Exercise: choosing from crystals that contain lanthanum by elastic constant C13

We searched among 11 crystals that contain lanthanum for one with an elastic constant C13 of 82 GPa, within 3 GPa, calculating the elastic constant C13 of one candidate at a time with SevenNet-0 in SevenNet.

Earlier calculations had given the formation energy for every candidate. These values are collected in the following table.

| candidate | structure | formation energy (eV/atom) |
|---|---|---|
| La2CuS4 | I4/mmm | −1.569 |
| La6MgInC2 | P4/mmm | −0.271 |
| LaTiAl2O6 | P4/mmm | −2.827 |
| La2ZrPbO6 | R-3 | −2.904 |
| NaLaSn2O6 | P4/mmm | −2.101 |
| LaGdAs2O8 | I-4m2 | −2.391 |
| LaSc2AlO6 | R3 | −3.325 |
| LaLuPCl | R3m | −1.688 |
| La3AlO6 | R-3 | −3.296 |
| LaY | P3m1 | 0.015 |
| KLaCd2O4 | P4/mmm | −1.746 |

For crystals that contain lanthanum, earlier results indicated that a higher formation energy mostly went with a lower elastic constant C13. We used this to choose among the candidates.

1. For the first candidate, La3AlO6, the calculation gave 94 GPa.
2. The last value exceeded the target, so LaTiAl2O6, with its higher formation energy of −2.827 eV/atom, was calculated next, giving 144 GPa.
3. Against expectation, LaTiAl2O6 took the result further from the target. This showed that more than formation energy was involved, and the search continued. Since the last result was too high, a candidate with a higher formation energy was taken. For La2CuS4 (−1.569 eV/atom), 58 GPa was obtained.
4. A straight line through the last two results put the target at a formation energy of about −1.920 eV/atom. Of the remaining candidates, KLaCd2O4 came nearest, at −1.746 eV/atom, and gave 3 GPa.
5. The result for KLaCd2O4 moved away from the target, against the rule of thumb, so formation energy was not all that counted. The search went on. Since the value was below the target, the search moved to a lower formation energy with LaGdAs2O8, at −2.391 eV/atom, which gave 83 GPa.

The value was close enough to 82 GPa, and the search stopped with this crystal.